Matching a target effective electron mass within crystals that contain gallium

The aim was to identify which of 16 crystals that contain gallium had an effective electron mass of 0.568 mₑ within 0.020 mₑ. Candidates were calculated one after the other with r2SCAN in VASP. Structural relaxation had been performed beforehand with PBEsol.

Values of the minimum direct gap from earlier calculations were available for all candidates and are given below.

```json
[
  {"candidate": "ScGaIn2O6 (R3)", "minimum direct gap (eV)": 3.225},
  {"candidate": "Y2Sc2GaN5 (R3m)", "minimum direct gap (eV)": 1.528},
  {"candidate": "Ga3BP4 (R3m)", "minimum direct gap (eV)": 0.998},
  {"candidate": "Sc2GaInO6 (Cm)", "minimum direct gap (eV)": 3.402},
  {"candidate": "AlGaIn2O6 (P-6m2)", "minimum direct gap (eV)": 2.780},
  {"candidate": "RbGaO2 (Fd-3m)", "minimum direct gap (eV)": 3.320},
  {"candidate": "Ga2InBN4 (Pm)", "minimum direct gap (eV)": 1.667},
  {"candidate": "AlGaInAs3 (Cm)", "minimum direct gap (eV)": 1.071},
  {"candidate": "Al4GaBi3O12 (R3)", "minimum direct gap (eV)": 3.136},
  {"candidate": "AlGaSbAs (R3m)", "minimum direct gap (eV)": 0.864},
  {"candidate": "Al2Ga5InN8 (I-4m2)", "minimum direct gap (eV)": 2.194},
  {"candidate": "Al3Ga2BN6 (Cm)", "minimum direct gap (eV)": 3.575},
  {"candidate": "Al3Ga4SbAs6 (I-4m2)", "minimum direct gap (eV)": 1.163},
  {"candidate": "GaB2PN2 (Cm)", "minimum direct gap (eV)": 1.434},
  {"candidate": "GaInO3 (P6_3/mmc)", "minimum direct gap (eV)": 2.410},
  {"candidate": "K3GaF6 (Fm-3m)", "minimum direct gap (eV)": 6.818}
]
```

The selection relied on a trend observed earlier for crystals that contain gallium: where the minimum direct gap was larger, the effective electron mass was mostly larger as well.

First, 0.070 mₑ was obtained for AlGaInAs3. As the result was too low, K3GaF6 followed, with a larger minimum direct gap of 6.818 eV. It gave 0.559 mₑ. This crystal was accordingly the one sought, and no further candidates were examined after two runs.